The question for In4SbAs3 (P-43m) is at which biaxial strain in the (001) plane its mean nearest-neighbour distance reaches 2.674 Å, within 0.001 Å. We answer it with GFN1-xTB calculations in tblite. We can run the calculations at 0, +1, +2 and +3 % and at no other settings.

Starting point: 0 %, which gives 2.667 Å. So far the result is too low. We know that stretching a crystal usually moves its atoms apart, so that points to +1 % as the next setting. It gives 2.670 Å. From the last two runs, a linear estimate lands at about +2.3 %. The closest setting we can use is +2 %. Result: 2.674 Å. Close enough to the target of 2.674 Å, so we are done after three runs.